## Searching crystals that contain gallium for a target band gap

This search covers 9 crystals that contain gallium. The goal is a band gap of 0.6 eV within 0.1 eV, and we calculate candidates one at a time using PBE in VASP.

For each candidate, the mean nearest-neighbour distance from earlier calculations is as follows.

| candidate | mean nearest-neighbour distance (Å) |
|---|---|
| Ga2InAs2N (P3m1) | 2.288 |
| Al2GaP3O12 (C2) | 1.581 |
| Sc4AlGa3N8 (P-4) | 2.002 |
| LaGa2BO6 (R32) | 1.755 |
| GaAgO2 (P6_3/mmc) | 2.049 |
| GaInCd2O5 (P6_3/mmc) | 2.107 |
| AlGaCu2Se4 (I-4) | 2.439 |
| Ga3SbAsP (P3m1) | 2.474 |
| Al2Ga2GeO8 (Cm) | 1.844 |

For crystals that contain gallium, earlier calculations suggest that the mean nearest-neighbour distance and the band gap tend to move in opposite directions: a larger mean nearest-neighbour distance mostly means a smaller band gap. That guides which candidate to try. To start, we calculate Sc4AlGa3N8 and get 2.5 eV. The value lies above the target, and Ga2InAs2N, whose mean nearest-neighbour distance of 2.288 Å is larger, is tried next. The result is 0.0 eV. That is too low, so a crystal with a smaller mean nearest-neighbour distance is next: GaInCd2O5, whose mean nearest-neighbour distance is 2.107 Å. It gives 0.2 eV. Too low a value calls for a smaller mean nearest-neighbour distance. The candidate GaAgO2, with 2.049 Å, is calculated next and gives 0.6 eV. With that, the crystal we were after is found, after four runs.